Finding the right minimum direct gap among crystals with the zinc-blende structure

The aim here is to find, among 11 crystals with the zinc-blende structure, one with a minimum direct gap of 0.857 eV to within 0.200 eV. Each candidate is calculated in turn using TASK in GPAW 26.7.0. The geometries were taken from an earlier relaxation carried out with PBE. For guidance, the table below gives the known mean atomic mass of every candidate.

<table>
<tr><th>candidate</th><th>mean atomic mass (u)</th></tr>
<tr><td>TiC</td><td>29.94</td></tr>
<tr><td>BP</td><td>20.89</td></tr>
<tr><td>AlP</td><td>28.98</td></tr>
<tr><td>AlAs</td><td>50.95</td></tr>
<tr><td>AlN</td><td>20.49</td></tr>
<tr><td>GaAs</td><td>72.32</td></tr>
<tr><td>InAs</td><td>94.87</td></tr>
<tr><td>HfC</td><td>95.25</td></tr>
<tr><td>ZnSe</td><td>72.18</td></tr>
<tr><td>SnC</td><td>65.36</td></tr>
<tr><td>AlSb</td><td>74.37</td></tr>
</table>

For crystals with the zinc-blende structure, a higher mean atomic mass has mostly gone along with a smaller minimum direct gap in earlier results. That trend guides which candidate to try.

First up is ZnSe, which gives 2.696 eV. With the result above the target, we try HfC, whose mean atomic mass of 95.25 u is higher. Its result is 0.944 eV. That makes it the crystal the search was after, and it ends after two runs.